Which of 13 crystals with the zinc-blende structure has a band gap of 1.826 eV, within 0.100 eV? We calculated the band gap one candidate at a time with HSEsol in VASP. Each structure was first relaxed with PBE, and these calculations started from the result.

The table gives the known mean atomic mass of every candidate.

```
candidate	mean atomic mass (u)
InSb	118.3
BeSe	44.0
InAs	94.9
GaP	50.3
SiC	20.0
GaBi	139.4
TiGe	60.2
MgTe	76.0
InBi	161.9
HgTe	164.1
CdS	72.2
AlSb	74.4
BN	12.4
```

Earlier results for crystals with the zinc-blende structure show that those with a higher mean atomic mass mostly have a smaller band gap, which guides the choice among these candidates. Starting with BeSe, we obtain 3.455 eV. Too high, so a higher mean atomic mass was needed next. InAs, with a mean atomic mass of 94.9 u, yields 0.000 eV. A straight line through the last two results puts the target at a mean atomic mass of about 68.0 u. Of the remaining candidates, CdS (72.2 u) comes nearest, and it gives 1.911 eV. This lies within the tolerance around the target of 1.826 eV, so this crystal is the one sought, found after three runs.